**Screening crystals of the ReO3 type by volume per atom**

Among 12 crystals of the ReO3 type, the aim was a volume per atom of 15.48 Å³ to within 0.90 Å³. Each candidate was calculated in turn with PBE in VASP.

The mean atomic mass was already known for each candidate and is listed below.

```
candidate  mean atomic mass (u)
Ta3N                        139
TiC3                         21
WTe3                        142
WO3                          58
TaC3                         54
Zn3Se                        69
B3As                         27
WSe3                        105
TeSe3                        91
AlC3                         16
Si3As                        40
WS3                          70
```

In earlier results for crystals of the ReO3 type, the volume per atom was mostly larger when the mean atomic mass was higher. The candidates were chosen with this in mind.

The search began with WTe3, at 38.68 Å³. The result was above the target, so Si3As came next, at a lower mean atomic mass of 40 u. It gave 29.03 Å³. Since the result was too high, we chose AlC3, with a lower mean atomic mass of 16 u. It gave 15.20 Å³. This crystal was the one sought, which ended the search.